## The ionisation energy of films that contain scandium: a search for a given value

This search aimed to find, among 11 films that contain scandium, one whose ionisation energy came within 0.1 eV of 6.4 eV. Each candidate was calculated in turn with LDA using CP2K. Before these calculations, the structures had been relaxed using PBEsol. The band gap of each candidate was already known from earlier calculations and is listed below.

```
candidate        crystal structure    film  band gap (eV)
Sc3AlN4(010)                  C2/m   7.7 Å           0.51
Sc3AlInN5(110)                I4mm   4.4 Å           0.68
YScInN3(110)                  I4mm   9.3 Å           0.86
Sc2InN3(010)                  Immm   4.5 Å           1.38
ScGaO3(100)                   C2/m  18.8 Å           3.40
Sc3Ga2N5(110)               I4/mmm   4.4 Å           0.48
ScAlGaN3(110)                 I4mm   8.6 Å           1.54
ScZnInO4(11-20)                R3m   8.5 Å           1.82
ScInO3(100)                   C2/m   5.7 Å           1.85
ScIn2Cu3O6(010)               C2/m  14.8 Å           0.62
Y2Sc2InN5(010)                Immm   9.3 Å           0.64
```

Previous results for films that contain scandium indicated that the band gap and the ionisation energy mostly rose together, with a larger band gap usually meaning a higher ionisation energy. This informed the selection.

Starting with Sc3AlInN5(110), the ionisation energy was found to be 4.1 eV. The value fell short of the target, and ScGaO3(100), whose band gap of 3.40 eV was larger, was calculated next. It gave 6.8 eV. The value exceeded the target, and ScInO3(100), whose band gap of 1.85 eV was smaller, was calculated next. It gave 6.5 eV. With this result the crystal being looked for had been found, after three runs.